**Screening point defects in crystals that contain germanium by substitution energy**

Among 10 point defects in crystals that contain germanium I want to find one with a substitution energy of 3.524 eV, within 0.100 eV. The substitution energy is computed with PBEsol in VASP for one candidate after another.

Here is the change in volume per atom of each candidate, as found in earlier calculations.

\begin{tabular}{lrrr}
\hline
candidate & crystal structure & defect & change in volume (\%) \\
\hline
SiGeSn & P-3m1 & P-doped, cell of 24 atoms & -0.171 \\
Mg3ZnGe2O8 & R-3m & In-doped, cell of 28 atoms & 3.684 \\
SiGe4SnN8 & C2/m & Sb-doped, cell of 28 atoms & 3.675 \\
PtGe2 & Pnnm & As-doped, cell of 24 atoms & 0.156 \\
WMoSi3Ge & P4mm & Sn-doped, cell of 24 atoms & 2.808 \\
Si2GeSn & P-4m2 & Bi-doped, +2\% biaxial strain in the (001) plane, cell of 32 atoms & 0.372 \\
Zr3Ge3N8 & R-3m & C-doped, cell of 28 atoms & 1.040 \\
ZnGeO3 & R3c & Cu-doped, cell of 40 atoms & 0.000 \\
Si3Ge3SnC & Pmm2 & In-doped, cell of 32 atoms & -1.131 \\
Sc2AgGeN4 & P-6m2 & In-doped, cell of 32 atoms & 0.867 \\
\hline
\end{tabular}

Within point defects in crystals that contain germanium, earlier results point to a trend: the change in volume per atom and the substitution energy mostly increase together. I choose the next candidate with this in mind. My first choice is Cu-doped ZnGeO3, with a result of 2.409 eV. The result is too low. The next candidate should have a larger change in volume per atom, so I take C-doped Zr3Ge3N8, with 1.040 %, and obtain 3.482 eV. This is close enough to the target of 3.524 eV, so I stop here with this crystal after two runs.